### Thickness of a film with (11-20) faces and the surface energy of HfSiC2 (R3m)

This search determines the thickness of a film with (11-20) faces that brings the surface energy of HfSiC2 (R3m) to 1.544 J/m² (tolerance 0.020 J/m²). Each run is a PBEsol calculation in the unnamed code. Runs are available only at 4.9, 6.6, 8.2 and 9.8 Å.

At 8.2 Å, the starting point, the result is 1.655 J/m².

Since the result lies above the target and the direction of change is not yet known, a second run follows at 9.8 Å: 1.547 J/m².

The result matches the target of 1.544 J/m² within the tolerance, so the search stops after two runs.